Our task is to find the thickness of a film with (001) faces at which LiAlO2 (P4_12_12) has an electron affinity of 2.361 eV, within 0.005 eV. Calculations with revTPSS, run in VASP, will answer it. Before these calculations, the structures were relaxed with a different method, PBEsol. Only the settings 4.7, 7.8, 11 and 14.1 Å are open to calculation, and no values in between can be tried.

We begin at 14.1 Å and obtain 2.258 eV. An extreme setting was used first, and it produced a value below what we want. The search can only go one way from there. The next run, with 7.8 Å, gives 2.337 eV. The result has moved towards the target without reaching it, so we go further, to 4.7 Å, and find 2.363 eV. This is within the tolerance, and the search ends here after three runs.